At which biaxial strain in its plane does the ionisation energy of ZnCdP2S6 (single layer) reach 6.20 eV, within 0.01 eV? Calculations with PBE in GPAW answer this. Calculations can be done at -2, -1, 0, +1 and +2 % and at no other setting.

The first run, at +1 %, gives 6.26 eV. This is too high, and one run does not show which way to go, so a second run is made at -1 %. It gives 6.15 eV. The last two runs, joined by a straight line, point to about -0.1 %. At 0 %, the nearest setting available, the result is 6.21 eV. This agrees with 6.20 eV to within the tolerance, and the search is complete.